Which of 10 crystals that contain gallium has a band gap of 0.7 eV, within 0.1 eV? I worked through them one at a time with rSCAN calculations in GPAW. All geometries had been relaxed with r2SCAN before I ran these calculations.

For each candidate I already had the mean atomic mass, shown in this table.

\begin{tabular}{lrr}
\hline
candidate & structure & mean atomic mass (u) \\
\hline
Sc5GaN6 & P-6m2 & 31.5 \\
Al5GaN6 & P3m1 & 24.1 \\
ScAl2Ga2InN6 & Cm & 36.4 \\
Ga2In4As3P3 & P1 & 76.4 \\
AlGa4Sb5 & Imm2 & 91.5 \\
AlGaBi2 & Pmc2\_1 & 128.7 \\
Sc2AlGa3N6 & P2/m & 34.2 \\
Y3ScGa2N6 & C2/m & 44.6 \\
GaBSbAs & Pmm2 & 69.3 \\
GaIn2AsP2 & P3m1 & 72.7 \\
\hline
\end{tabular}

Among crystals that contain gallium, a higher mean atomic mass has mostly gone with a smaller band gap in earlier results. I relied on that when picking candidates. For ScAl2Ga2InN6, my first candidate, the band gap is 2.5 eV. With the value too high, the next candidate is Ga2In4As3P3, with a higher mean atomic mass (76.4 u). It yields 0.6 eV. This crystal is the one I was searching for.